### The electron affinity of Ge (P6_3/mmc) as a function of thickness of a hydrogen-capped film with (0001) faces, with a search for a target value

At which thickness of a hydrogen-capped film with (0001) faces does the electron affinity of Ge (P6_3/mmc) reach 3.965 eV, within 0.010 eV? I answer this with rSCAN calculations in VASP. My calculations cover 6.6, 9.9, 13.2 and 16.5 Å and nothing else.

The first run, at 13.2 Å, gives 4.020 eV. That is too high, and from one run I cannot tell which way to go, so I make a second run at 6.6 Å. It gives 3.853 eV. The runs at 6.6 Å and 13.2 Å lie on either side of the target, so I go to 9.9 Å between them and obtain 3.971 eV. It meets the target of 3.965 eV within the tolerance, so I made no further runs.